Matching a prescribed mean nearest-neighbour distance within a set of crystals that contain tellurium

Calculations with PET-OMAD-S in UPET are used, one candidate at a time, to find which of 11 crystals that contain tellurium has a mean nearest-neighbour distance of 2.63 Å to within 0.02 Å. For all candidates, the known mean atomic mass is given in the following table.

| candidate | structure | mean atomic mass (u) |
|---|---|---|
| Sn3Sb2Te6 | C2/m | 124.1 |
| HgTe | zinc blende | 164.1 |
| Pb4Te3S | Pm-3m | 155.5 |
| MgCd5Te3Se2S | Cm | 96.6 |
| Cd7HgTe2Se6 | Amm2 | 107.3 |
| Cd3SnTe4 | Imma | 120.8 |
| Cd2HgTe2Se | P3m1 | 126.6 |
| InGeBiTe4 | I-4m2 | 129.5 |
| Hg5Te3S2 | I4/mmm | 145.0 |
| LiCu2AgTe2 | P-3m1 | 82.9 |
| Li2YSbTe3Se | Pm | 85.8 |

For crystals that contain tellurium, earlier results indicate that a higher mean atomic mass usually comes with a larger mean nearest-neighbour distance. The search uses this as a guide.

1. First, Cd2HgTe2Se is calculated, giving a mean nearest-neighbour distance of 2.73 Å.
2. Since the value is too high, a crystal with a lower mean atomic mass is chosen next. This is Cd7HgTe2Se6, with 107.3 u, and it gives 2.66 Å.
3. Drawing a straight line through the last two results places the target near a mean atomic mass of 99.0 u. The closest remaining candidate is MgCd5Te3Se2S, with 96.6 u, which yields 2.63 Å.

Since the result is close enough to the target of 2.63 Å, this is the crystal sought, found after three runs.